The strain along [0001] under uniaxial stress giving a minimum direct gap of 3.04 eV ± 0.01 eV for ScAlGaInO6 (R3) is sought. Runs are made with PBEsol in VASP. No settings other than -0.75, 0, +0.75 and +1.5 % can be run.

A first run at 0 % gives 3.07 eV.
This is too high. The direction is not known from one run, so a second run is made at +1.5 %. It gives 3.00 eV.
The last two runs, joined by a straight line, put the target near +0.64 %. At +0.75 %, the nearest available setting, 3.04 eV is obtained.
This meets the target of 3.04 eV within the tolerance. No further runs were made.